### Search over the pressure for a desired change in volume per atom of GeSe (rock salt)

The question here is at which pressure the change in volume per atom of GeSe (rock salt) reaches -2.000 %, within 0.300 %. We answer it with PBEsol calculations in ABINIT 10.8.3. The calculations are restricted to the following settings: 1.5, 3, 4.5 and 6 GPa.

At 6 GPa, the starting point, the result is -7.302 %.
Since the value from the first run is too low and that run already used the end of the range, every remaining candidate lies on one side. The next candidate, 4.5 GPa, gives -5.721 %.
From a straight line through the latest two values, the target falls at roughly 1.0 GPa. Running the nearest setting, 1.5 GPa, gives -2.103 %.
This lies within the tolerance, which completes the search.